**Matching a wanted electron affinity within a set of films with (11-20) faces**

We now ask which of 10 films with (11-20) faces has an electron affinity of 4.39 eV, within 0.05 eV. The electron affinity is calculated with r2SCAN in GPAW 26.7.0, one candidate at a time. We take the crystal structures as relaxed earlier with PBEsol. Earlier calculations provide the band gap of every candidate, which we collect here.

| candidate | crystal structure | film | band gap (eV) |
|---|---|---|---|
| GaAs(11-20) | wurtzite | 4.0 Å | 2.05 |
| AlP(11-20) | wurtzite | 9.7 Å | 2.23 |
| GaInP2(11-20) | P3m1 | 6.0 Å | 1.32 |
| AlTlAsP(11-20) | P3m1 | 10.3 Å | 0.86 |
| Al2GaP3(11-20) | P3m1 | 7.7 Å | 1.64 |
| Al4Ga2Bi3Sb3(11-20) | – | 9 Å, Bi at the surface | 0.72 |
| GaInSbP(11-20) | P3m1 | 6.3 Å | 0.89 |
| Cd2TeS(11-20) | P3m1 | 4.3 Å | 2.71 |
| Al3As2P(11-20) | P3m1 | 9.9 Å | 1.13 |
| Ge(11-20) | P6_3/mmc | 6.0 Å, H-capped | 2.25 |

For films with (11-20) faces, earlier results suggest a simple trend: the band gap and the electron affinity tend to move in opposite directions, so a larger band gap mostly means a smaller electron affinity. We let this trend guide the search. We begin with AlP(11-20), which gives 3.84 eV. Since the value is too low, the next candidate should have a smaller band gap. We take Al2GaP3(11-20), with 1.64 eV, which gives 4.29 eV. A linear estimate gives a band gap of about 1.51 eV. Among the remaining candidates, GaInP2(11-20) comes closest at 1.32 eV. It gives 4.42 eV. This crystal is the one we were looking for, so the search ends here.